At which strain along [0001] under uniaxial stress does the volume per atom of Sn5Te3Se2 (R-3m) come to 28.820 Å³, within 0.020 Å³? The question was answered with PBEsol calculations carried out in VASP. Runs are available at -2.4, -1.2, 0, +1.2 and +2.4 % and at no other settings, which means the setting in question can only be one of these.

The first run, at 0 %, gives 29.058 Å³. It is known that stretching a crystal usually gives it more volume. With the current value too high, this pointed the search toward -1.2 %, and the run there gave 28.945 Å³. From a straight line through the last two runs, the target should be reached at about -2.5 %. The next run is therefore made at -2.4 %, the nearest setting available, and gives 28.831 Å³. That is close enough to 28.820 Å³ to fall within the tolerance, and no further runs were needed.